Finding the biaxial strain in the (001) plane at which ScInN2 (P-4m2) reaches a target elastic constant C33

At which biaxial strain in the (001) plane does the elastic constant C33 of ScInN2 (P-4m2) reach 180.3 GPa, within 1.0 GPa? This question is answered by calculations with PBEsol in Quantum ESPRESSO 7.5. Each run must use one of the following settings: -1, -0.5, 0, +0.5 and +1 %.

At 0 %, the calculation yields 165.9 GPa. Too low so far. To find out which way the value moves, we try +0.5 % and obtain 158.8 GPa.

From the last two runs, a linear estimate gives about -1.01 %. The next run is made at -1 %, the setting closest to it, with the result 180.6 GPa. The result falls within the tolerance, and the search stops after three runs.